## Finding the biaxial strain in the (11-20) plane at which ScInO3 (P3m1) reaches a target minimum direct gap

Here is how I found the biaxial strain in the (11-20) plane at which ScInO3 (P3m1) has a minimum direct gap of 2.042 eV, to within 0.010 eV. All runs were done with LDA in FLEUR MaX-R8.1. I should add that the structures used here had already been relaxed with r2SCAN. Runs are possible only at -2.4, -1.2, 0, +1.2 and +2.4 %, so that is the set of settings to choose from.

My starting point was 0 %, and the result there was 2.118 eV. It was too high, and without a second point I had no idea which way to go, so I ran +2.4 % as well, giving 1.969 eV. The last two runs, joined by a straight line, point to about +1.2 %. I ran the nearest setting available, +1.2 %, which came out at 2.049 eV. Since this lies within the tolerance, the search was complete after three runs.